Selecting from crystals of space group Cmc2_1 by volume per atom

We now ask which of 15 crystals of space group Cmc2_1 has a volume per atom of 11.79 Å³, within 0.30 Å³, calculating the volume per atom for one candidate at a time with PBEsol in the unnamed code. The mean atomic mass of each candidate is known beforehand and is listed below.

| candidate | mean atomic mass (u) |
|---|---|
| Zn2SbN3 | 49.1 |
| ScAl2N3 | 23.5 |
| MgZn3O4 | 35.6 |
| MoP2 | 52.6 |
| B2O3 | 13.9 |
| Al2O3 | 20.4 |
| WP2 | 81.9 |
| ScAl3N4 | 22.7 |
| Y2AlN3 | 41.1 |
| Zn4SO3 | 42.7 |
| AlIn2N3 | 49.8 |
| Bi2SiO5 | 65.8 |
| LaTaO4 | 64.0 |
| Ga2InN3 | 49.4 |
| AlHO2 | 15.0 |

For crystals of space group Cmc2_1, earlier results suggest that the mean atomic mass and the volume per atom tend to rise together: a higher mean atomic mass mostly comes with a larger volume per atom. This helps us choose among the candidates. We start with B2O3, whose volume per atom comes out as 7.48 Å³. To raise the result, a candidate with a higher mean atomic mass is selected: MoP2 (52.6 u), giving 14.36 Å³. The straight line through the two most recent results reaches the target at a mean atomic mass of about 38.1 u. Choosing the nearest remaining crystal, MgZn3O4 with 35.6 u, we find 11.80 Å³. This crystal thus meets the target of 11.79 Å³ within the tolerance, and the search is complete after three runs.